For Al4CuRh (I422), the aim is to find the strain along [001] under uniaxial stress at which the density comes to 5.048 g/cm³ within 0.004 g/cm³. Calculations with PBEsol, carried out in GPAW, settle the matter. Runs are possible at no settings other than 0, +1.2, +2.4 and +3.6 %, so the question can be answered only to within the spacing of this set.

A first calculation at +2.4 % yields 5.018 g/cm³. It is known that stretching a crystal usually lowers its density. With the current value too low, this fixes the side on which the search must continue, and the run with 0 % returned 5.074 g/cm³.

A straight line through the last two runs reaches the target at about +1.1 %. The nearest available setting is +1.2 %, which gives 5.047 g/cm³. That is close enough to 5.048 g/cm³, so no further run is needed.